**Matching a prescribed volume per atom within a set of crystals that contain iodine**

This section seeks, among 12 crystals that contain iodine, one whose volume per atom is 33.7 Å³ within 1.0 Å³. Each candidate is calculated in turn with PET-OMAD-S in UPET. For all candidates, the known mean atomic mass is given in the following table.

```
candidate         structure  mean atomic mass (u)
CsSnI3     cubic perovskite                   126
SrI2               fluorite                   114
MgScSe2I              I-4m2                    71
K2InBiI6              Fm-3m                   116
KAs4IO6              P6/mmm                    47
NbAs2PI2               Imm2                    88
Na2HgSI              P4/mmm                    81
Sr2PI                  R-3m                    83
LuBi2IO4             P4/mmm                    98
Tl3I2Br              P4/mmm                   158
Na4H3I                Pm-3m                    28
Cs3KI2Cl2            I4/mmm                    95
```

The choice of the next candidate draws on earlier results for crystals that contain iodine: there, a higher mean atomic mass mostly accompanies a larger volume per atom. For K2InBiI6, the first candidate, the volume per atom comes out as 46.4 Å³. With the value too high, MgScSe2I follows, having a lower mean atomic mass of 71 u. It gives 28.8 Å³. Linear estimation from the last two results gives a mean atomic mass of about 84 u. Of the remaining crystals, Sr2PI, at 83 u, lies nearest, and it yields 33.3 Å³. This crystal is therefore the one that was sought.